## Finding an ionisation energy match among films with (10-10) faces

Search across 13 films with (10-10) faces. Target ionisation energy: 5.32 eV ± 0.07 eV. Each candidate is run with PBEsol in VASP 6.6.1.

Earlier calculations supply band gap for all candidates, listed below.

```json
[
  {"candidate": "Zn6As3BrCl2(10-10)", "crystal structure": "P31m", "film": "6.2 Å", "band gap (eV)": 1.433},
  {"candidate": "InSb(10-10)", "crystal structure": "wurtzite", "film": "4.0 Å", "band gap (eV)": 1.124},
  {"candidate": "Pb6SeS5(10-10)", "crystal structure": "P-3m1", "film": "7.3 Å", "band gap (eV)": 0.903},
  {"candidate": "HgTe(10-10)", "crystal structure": "wurtzite", "film": "12.0 Å", "band gap (eV)": 0.370},
  {"candidate": "AlInO3(10-10)", "crystal structure": "P6_3/mmc", "film": "5.6 Å", "band gap (eV)": 1.539},
  {"candidate": "Ge3Sn(10-10)", "crystal structure": "P-3m1", "film": "7.2 Å, H-capped", "band gap (eV)": 0.591},
  {"candidate": "Pb3Te2Se(10-10)", "crystal structure": "P-3m1", "film": "11.6 Å", "band gap (eV)": 0.386},
  {"candidate": "KTlCl2(10-10)", "crystal structure": "P-3m1", "film": "11.2 Å", "band gap (eV)": 3.602},
  {"candidate": "Al2Ga2In2As3P3(10-10)", "crystal structure": "–", "film": "7 Å, P at the surface", "band gap (eV)": 1.150},
  {"candidate": "HfTiC2(10-10)", "crystal structure": "R-3m", "film": "3.6 Å", "band gap (eV)": 0.418},
  {"candidate": "Zn3Te2Se(10-10)", "crystal structure": "–", "film": "11 Å, Se at the surface", "band gap (eV)": 1.510},
  {"candidate": "Zn2SeS(10-10)", "crystal structure": "P6_3mc", "film": "10.1 Å", "band gap (eV)": 1.597},
  {"candidate": "AlGaInAs3(10-10)", "crystal structure": "–", "film": "7 Å, As at the surface", "band gap (eV)": 0.878}
]
```

For films with (10-10) faces, a larger band gap has mostly gone with a higher ionisation energy in earlier results. That trend steers the selection. HgTe(10-10) is run first and gives 4.86 eV. The result is below target, so Pb6SeS5(10-10), with a larger band gap of 0.903 eV, is next. It gives 5.11 eV. The last two points, joined by a straight line, reach the target at band gap ≈ 1.351 eV. Next Zn6As3BrCl2(10-10) (1.433 eV): 5.40 eV. From a linear estimate, the target lies at a band gap of about 1.287 eV. Al2Ga2In2As3P3(10-10) has 1.150 eV and yields 5.32 eV. The result is close enough to 5.32 eV, so this crystal is the one. Search finished.